Using PBE in VASP 6.6.1, we search 8 crystals that contain bromine for one with an electronic permittivity of 3.11, allowing a deviation of 0.04. Candidates are calculated one at a time. Before these calculations, the structures had been relaxed with another method, PBEsol. We start from the band gap of each candidate, which earlier calculations have already provided:

| candidate | structure | band gap (eV) |
|---|---|---|
| LiAg2Br3 | Cmmm | 0.9 |
| NaBr | rock salt | 4.2 |
| Na4Br3Cl | Pm-3m | 4.4 |
| Na2BrCl | P4/mmm | 4.6 |
| CsBr | CsCl type | 4.7 |
| Na4BrCl3 | Pm-3m | 4.9 |
| Cs2BrCl | P4/mmm | 4.9 |
| LiCuBrCl | P3m1 | 1.4 |

Among crystals that contain bromine, earlier results suggest that the electronic permittivity is mostly lower when the band gap is larger. The search makes use of this trend.

First, we calculate Cs2BrCl. The result is 3.02.

That is too low. Moving to a smaller band gap, we take CsBr, whose band gap is 4.7 eV. Its result is 3.13.

With a result this close to 3.11, this crystal is the answer, found after two runs.